Among 12 crystals of two elements, one with an effective hole mass of 0.79 mₑ is wanted, to within 0.05 mₑ. The effective hole mass is obtained for each candidate in turn with PBE+D3(BJ), using VASP. Previous calculations give the band gap for each of the candidates. These values are set out in the table that follows.

<table>
<tr><th>candidate</th><th>band gap (eV)</th></tr>
<tr><td>HfS2 (CdI2 type)</td><td>0.862</td></tr>
<tr><td>InS (P-6m2)</td><td>0.748</td></tr>
<tr><td>AsI3 (R-3)</td><td>1.977</td></tr>
<tr><td>SiS2 (Ibam)</td><td>2.628</td></tr>
<tr><td>AuCl (P4_2/ncm)</td><td>1.858</td></tr>
<tr><td>AlCl3 (C2/m)</td><td>5.140</td></tr>
<tr><td>Ta2Se5 (Pmmn)</td><td>0.468</td></tr>
<tr><td>CaBr2 (Pnnm)</td><td>4.545</td></tr>
<tr><td>BAs (zinc blende)</td><td>1.173</td></tr>
<tr><td>GaAs (zinc blende)</td><td>0.415</td></tr>
<tr><td>SnO2 (rutile)</td><td>0.788</td></tr>
<tr><td>MoSe2 (R3m)</td><td>0.741</td></tr>
</table>

The choice is guided by earlier results for crystals of two elements: within that group, those with a larger band gap mostly show a larger effective hole mass.

First, CaBr2 is calculated, giving an effective hole mass of 0.92 mₑ. Too high, so the search moves to a smaller band gap. AsI3, at 1.977 eV, yields 0.94 mₑ. The result for AsI3 moved away from the target, against the rule of thumb, so band gap is not all that counts. The search continues. Since the result exceeds the target, AuCl is chosen next for its smaller band gap of 1.858 eV. Its value is 0.74 mₑ. This crystal matches the target within the tolerance and is the one sought.